At which biaxial strain in the (110) plane does GaInTe2 (I4/mcm) attain a strain normal to the plane of -1.34 %, within 0.10 %? The question was addressed by a series of HISS calculations in the unnamed code. Runs can be carried out at -2, -1, +1 and +2 % and at no other settings.

The first run, at +1 %, gave -0.67 %.

Because a crystal that is stretched in a plane usually gets thinner across it, a result that is too high indicates on which side the next setting lies. +2 % was therefore run, giving -1.29 %. At +2 %, the result of -1.29 % satisfies the target of -1.34 %. In total, two runs were needed.